## The strain along [0001] under uniaxial stress at which BaTiO3 (P6_3/mmc) reaches a target effective hole mass

This section looks at the effective hole mass of BaTiO3 (P6_3/mmc). We look for the strain along [0001] under uniaxial stress where it equals 3.26 mₑ, within 0.10 mₑ. All runs use PBE in the unnamed plane-wave code. The runs are limited to -2, -1, 0, +1 and +2 %.

The first result, at 0 %, is 2.60 mₑ.

This is below the target. We cannot yet tell which way to move. A second run at -1 % gives 2.25 mₑ.

A straight line through the last two runs reaches the target at about +1.9 %. The nearest setting we can use is +2 %. It gives 5.06 mₑ.

Since the target is between the values at 0 % and +2 %, we run at +1 %. This gives 3.23 mₑ.

This is within the tolerance, and the search is finished.

An interpolation between the runs puts the exact value of 3.26 mₑ at about +1.02 %.